I looked for the biaxial strain in the (001) plane that gives NbWSi2Ge2 (C2/m) a volume per atom of 14.74 Å³, allowing 0.03 Å³ either way. The calculations use PBEsol in VASP 6.6.1. The available runs cover -1.6, -0.8, 0, +0.8 and +1.6 % and nothing in between.

At 0 % the result is 14.64 Å³. With the value too low, I used what is known from physics: stretching a crystal usually gives it more volume. That pointed me to +0.8 %, and the run gave 14.80 Å³. No available setting hits the target of 14.74 Å³ within the tolerance. It lies between the results of 0 % and +0.8 %, which are next to each other. Of these two, +0.8 % comes closest, giving 14.80 Å³. By a straight line between them, the target would be reached at about +0.50 %.